We look for a crystal with a density of states near the Fermi level of 0.216 states/eV per atom, give or take 0.020 states/eV per atom, among 8 crystals of space group I4/mmm. The density of states near the Fermi level is computed for one candidate after another, with WC in Quantum ESPRESSO. The geometries come from an earlier relaxation with r2SCAN.

The mean atomic mass of each candidate is known beforehand and is shown below.

| candidate | mean atomic mass (u) |
|---|---|
| La2AsO2 | 76.95 |
| SrFe2As2 | 69.83 |
| LaCo2B2 | 55.68 |
| KFe2As2 | 60.13 |
| CaFe2As2 | 60.32 |
| Hf2TaC3 | 95.66 |
| BaFe2As2 | 79.77 |
| Mn2Al | 45.62 |

For crystals of space group I4/mmm, earlier calculations suggest that the mean atomic mass and the density of states near the Fermi level tend to move in opposite directions: a higher mean atomic mass mostly means a lower density of states near the Fermi level. That guides which candidate to try. First up is CaFe2As2, with a density of states near the Fermi level of 0.483 states/eV per atom. Being too high, this points towards a higher mean atomic mass. The candidate BaFe2As2, with a mean atomic mass of 79.77 u, gives 0.680 states/eV per atom. The result for BaFe2As2 moved away from the target, against the rule of thumb, so the mean atomic mass is clearly not all that counts. We carry on with the search. Being too high, this points towards a higher mean atomic mass. The candidate Hf2TaC3, with a mean atomic mass of 95.66 u, gives 0.218 states/eV per atom. So this is the one, and no further candidates need checking.